Aim: find the strain along [010] under uniaxial stress at which SiGe (Pnma) has a band gap of 0.63 eV, within 0.02 eV, using mBJ in VASP 6.6.1. The structures were relaxed beforehand with PBE, a different method. The only available settings are 0, +1, +2 and +3 %.

The search starts at 0 %, which gives 0.94 eV. Because the first run already sits at the end of the available range and its result is too high, the search continues on the one remaining side with +2 %, which yields 0.77 eV. The linear estimate from the last two runs is about +3.6 %, so the next run is at +3 %, the nearest setting: 0.63 eV. That is close enough to the target of 0.63 eV, and the search stops after three runs.

In order of execution, the runs described above were:

| strain (%) | band gap (eV) |
|---|---|
| 0 | 0.94 |
| 2 | 0.77 |
| 3 | 0.63 |